# Selecting from crystals that contain tantalum by elastic constant C33

The question is which of 12 crystals that contain tantalum reaches an elastic constant C33 of 441 GPa, within 20 GPa. We answer it by calculating one candidate after the other with PET-OMAD-S in UPET 0.3.1. We start from values of formation energy that were already calculated for every candidate:

```
candidate          formation energy (eV/atom)
HfTaN2 (P-6m2)                          -1.61
TaNbGe (P3m1)                            0.05
TaAl2W5 (P-4m2)                         -0.06
TaBiS2 (R-3m)                           -0.15
Ta3SiGe2 (P-3m1)                        -0.05
TaRh (P4/mmm)                           -0.48
HfTaV2N4 (P3m1)                         -1.37
TaW2N3 (P-6m2)                          -0.65
Ta2NbSi3C6 (P3m1)                        0.04
TiTaAl2Ru4 (R-3m)                       -0.75
Hf2TaC3 (P-3m1)                         -0.95
TaWSiC (R3m)                            -0.22
```

Among crystals that contain tantalum, a higher formation energy has mostly gone together with a lower elastic constant C33 in earlier results, and this guides our choice.

1. First we calculate HfTaV2N4 and find 559 GPa.
2. The result is above the target. We therefore try Hf2TaC3, with a higher formation energy of -0.95 eV/atom, and obtain 439 GPa.

The search is finished, since this crystal comes close enough to 441 GPa. It took two runs.